12 crystals that contain hafnium are candidates. Target density: 9.27 g/cm³, within 0.30 g/cm³. Each is calculated in turn with r2SCAN in VASP. Each candidate with its known mean atomic mass:

| candidate | structure | mean atomic mass (u) |
|---|---|---|
| HfSi3C4 | Amm2 | 39 |
| BaSrHf2O6 | Cmmm | 68 |
| Hf2VPtSi4 | Pm | 89 |
| Hf2VWC4 | C2/m | 80 |
| SrCaHfPbO6 | F-43m | 61 |
| Hf2Sn2TeS7 | Cm | 79 |
| Hf2SiSnO8 | Pmmm | 53 |
| HfTa2NbMo4 | P4/mmm | 127 |
| BaSrZrHfO6 | P4/mmm | 59 |
| ZrHfTiSiO8 | P2 | 39 |
| ZrHfTi2Si4Ge4 | C222 | 64 |
| BaHf2PbO6 | P4/mmm | 80 |

The choice is guided by earlier results for crystals that contain hafnium: where the mean atomic mass is higher, the density is mostly higher.

1. Run 1 is ZrHfTiSiO8, with density at 5.50 g/cm³.
2. The value lies below the target, and a candidate with a higher mean atomic mass is taken: Hf2Sn2TeS7 (79 u), which gives 5.30 g/cm³.
3. Hf2Sn2TeS7 moved away from the target, against the rule of thumb, so mean atomic mass is not all that counts. The search continues. To bring the value up, the next candidate has a higher mean atomic mass: HfTa2NbMo4 (127 u). It returns 12.43 g/cm³.
4. This is too high, so a crystal with a lower mean atomic mass is taken next: Hf2VPtSi4, whose mean atomic mass is 89 u. It gives 9.32 g/cm³.

This crystal lies within tolerance of the target, and the search is complete.